Goal: find which of 14 films that contain arsenic comes to a surface energy of 1.182 J/m², within 0.020 J/m². I ran SevenNet-0+D3(BJ) in SevenNet, one candidate after another. The mean nearest-neighbour distance of each candidate is already known from earlier calculations, and I list it in the table below.

| candidate | crystal structure | film | mean nearest-neighbour distance (Å) |
|---|---|---|---|
| RhAsTe(001) | P2_13 | 6.2 Å | 2.481 |
| Al2GaAsP2(010) | Imm2 | 3.9 Å | 2.328 |
| GaIn4Sb3As2(010) | Cm | 6.7 Å | 2.649 |
| GaIn2As3(010) | Cc | 12.6 Å | 2.514 |
| Al2InAs2P(010) | Cm | 8.1 Å | 2.405 |
| AlGa3Sb2As2(11-20) | P3m1 | 4.2 Å | 2.495 |
| Ca4SbAsO(100) | I4mm | 6.8 Å | 2.570 |
| Al5As2P3(11-20) | R3m | 4.0 Å | 2.345 |
| Ga2AsP(11-20) | R3m | 5.8 Å | 2.362 |
| Ga5As3P2(11-20) | R3m | 7.9 Å | 2.381 |
| Ga2InAs3(010) | Imm2 | 6.1 Å | 2.475 |
| B2SbAs(11-20) | P3m1 | 5.3 Å | 2.098 |
| AlIn2SbAs2(010) | Imm2 | 6.5 Å | 2.587 |
| BAsO4(100) | I-4 | 4.6 Å | 1.507 |

Among films that contain arsenic, a larger mean nearest-neighbour distance has mostly gone with a lower surface energy in earlier results, so I let that guide which candidate to try.

The first candidate is GaIn4Sb3As2(010), and its surface energy comes out as 0.537 J/m². To bring the value up I chose B2SbAs(11-20), with a smaller mean nearest-neighbour distance (2.098 Å). It gives 1.181 J/m². With 1.181 J/m², B2SbAs(11-20) reaches the target of 1.182 J/m². I needed two runs.